The question is which biaxial strain in the (11-20) plane brings the mean nearest-neighbour distance of Zn6Hg2SeS7 (P3m1) to 2.3972 Å, within 0.0020 Å. Each run uses SevenNet-0 in SevenNet 0.13.0. Only the settings -2, -1, 0, +1 and +2 % are available for runs.

A first calculation at 0 % yields 2.3894 Å. It is known that stretching a crystal usually moves its atoms apart. With the current value too low, the next setting is +2 %, giving 2.4082 Å. A linear estimate from the last two runs puts the target near +0.8 %. The closest setting, +1 %, yields 2.3984 Å. That meets the target of 2.3972 Å within tolerance. The search stops here, after three runs.